Which of 10 crystals of two elements has a maximum instantaneous d-shell moment of 3.94 μB, within 0.09 μB? We calculate the maximum instantaneous d-shell moment one candidate at a time with PBEsol+DMFT in w2dynamics 1.1.5 on the bands of Quantum ESPRESSO 7.5. These calculations start from structures that we relax beforehand with PBEsol. DMFT describes the paramagnet at 600 K. The candidates and their maximum lasting d-shell moments, known from earlier calculations, appear in the table.

<table>
<tr><th>candidate</th><th>structure</th><th>max. lasting moment of a d shell (μB)</th></tr>
<tr><td>CoCu5</td><td>C2/m</td><td>1.053</td></tr>
<tr><td>Cr3Pt</td><td>Pm-3n</td><td>0.552</td></tr>
<tr><td>WMo</td><td>CsCl type</td><td>0.065</td></tr>
<tr><td>Mn4Pt5</td><td>I4/mmm</td><td>3.802</td></tr>
<tr><td>TaCo2</td><td>cubic Laves</td><td>0.235</td></tr>
<tr><td>MnSn2</td><td>P4/mmm</td><td>2.739</td></tr>
<tr><td>MnPd5</td><td>Cmmm</td><td>4.094</td></tr>
<tr><td>Mn3C4</td><td>Immm</td><td>2.736</td></tr>
<tr><td>CrB</td><td>I4_1/amd</td><td>0.160</td></tr>
<tr><td>CoAg</td><td>P4/mmm</td><td>1.668</td></tr>
</table>

Among crystals of two elements, a larger maximum lasting d-shell moment mostly goes with a larger maximum instantaneous d-shell moment, according to earlier results. The search uses this to pick candidates.

1. The search begins with Cr3Pt. Its maximum instantaneous d-shell moment is 2.12 μB.
2. The result is too low, so we move to a crystal with a larger maximum lasting d-shell moment: Mn4Pt5, with 3.802 μB. It gives 3.93 μB.

This crystal meets the criterion, and the search closes.